Which strain along [11-20] under uniaxial stress brings the volume per atom of BaSi2 (CdI2 type) to 25.239 Å³, give or take 0.020 Å³? The answer comes from vdW-DF-C09 calculations in SIESTA 5.4.2. The data set covers -1.6, -0.8, 0, +0.8 and +1.6 % and no intermediate settings.

Starting at 0 % gives a value of 25.098 Å³.

So far the result is too low, and stretching a crystal usually gives it more volume. This points to +1.6 % as the next setting. It gives 25.250 Å³. That result is close enough to 25.239 Å³, and the search stops after two runs.